Biaxial strain in the (001) plane needed for a given mean nearest-neighbour distance in RbAu (CsCl type)

For RbAu (CsCl type), the biaxial strain in the (001) plane is sought at which the mean nearest-neighbour distance comes to 3.441 Å (within 0.002 Å). The runs use PBEsol in VASP 6.6.1. Runs are possible only at the following settings: -4.5, -3, -1.5 and 0 %.

Starting at 0 %, the result is 3.486 Å. -3 % is chosen next, because the value is too high and stretching a crystal usually moves its atoms apart. It gives 3.455 Å. Drawing a straight line through the last two results puts the target near -4.4 %. The run at -4.5 %, the nearest setting, gives 3.441 Å. The result is close enough to 3.441 Å, and the search is complete after three runs.

In order, the runs were as follows.

```
strain (%)  mean nearest-neighbour distance (Å)
0                                         3.486
-3                                        3.455
-4.5                                      3.441
```